## Search among crystals of three elements for a given longitudinal speed of sound

Of 14 crystals of three elements, the one whose longitudinal speed of sound equals 4.5 km/s to within 0.1 km/s is to be identified. Calculations are done singly, with Stillinger-Weber using LAMMPS. The candidates and their known values of the mean atomic mass are listed below.

| candidate | structure | mean atomic mass (u) |
|---|---|---|
| Hg5SeS4 | I-4m2 | 121.0 |
| Cd6SeS5 | P31m | 76.1 |
| Hg2SeS | Pmc2_1 | 128.1 |
| Zn7SeS6 | Imm2 | 52.1 |
| ZnCdSe2 | P3m1 | 83.9 |
| HgZnTe2 | R3m | 130.3 |
| Zn2TeS | P3m1 | 72.6 |
| Zn5Cd3S8 | P3m1 | 57.5 |
| CdHg3Te4 | P-43m | 153.1 |
| Cd6TeS5 | P31m | 80.2 |
| Hg4Te3S | Pmm2 | 152.2 |
| Zn6SeS5 | P-4m2 | 52.6 |
| ZnHg2Te3 | I-4m2 | 141.6 |
| Hg2SeS | P6_3mc | 128.1 |

For crystals of three elements, previous results indicate that the longitudinal speed of sound is mostly lower when the mean atomic mass is higher. This is used to order the candidates. For Zn2TeS, the first candidate, the calculation gave 5.4 km/s. The result exceeds the target. The next candidate is therefore Hg5SeS4, whose mean atomic mass is higher at 121.0 u. Its result was 3.5 km/s. Drawing a straight line through the previous two results pointed to a mean atomic mass of about 95.5 u. Among those left, ZnCdSe2 (83.9 u) was closest. Its result was 4.2 km/s. A linear estimate from the last two results placed the target at a mean atomic mass of about 68.0 u. The nearest candidate left was Cd6SeS5 (76.1 u), which gave 4.7 km/s. The straight line through the two latest results met the target at a mean atomic mass of about 79.2 u, and Cd6TeS5, at 80.2 u, was the nearest candidate left. It gave 4.6 km/s. The result matches the target of 4.5 km/s, so this is the crystal that was looked for. The search took five runs.